## Matching a target bulk modulus within a set of crystals with the zinc-blende structure

10 crystals with the zinc-blende structure are candidates. Goal: bulk modulus 59 GPa within 5 GPa. The bulk modulus of each is computed in turn with vdW-DF-cx in SIESTA 5.4.2. Mean nearest-neighbour distance from earlier calculations, by candidate:

```
candidate  mean nearest-neighbour distance (Å)
HgSe                                    2.6483
SnC                                     2.2060
CdSe                                    2.6360
ZnO                                     1.9864
GaSb                                    2.6763
GeSn                                    2.6793
SiC                                     1.9009
GaAs                                    2.4846
ZnSe                                    2.4459
GePb                                    2.7714
```

The choice relies on earlier results for crystals with the zinc-blende structure: where the mean nearest-neighbour distance is larger, the bulk modulus is mostly lower. First candidate: GaSb. Its bulk modulus is 49 GPa. That is too low. Next comes a crystal with a smaller mean nearest-neighbour distance: CdSe, at 2.6360 Å. It gives 59 GPa. This crystal satisfies the search for 59 GPa. Total: two runs.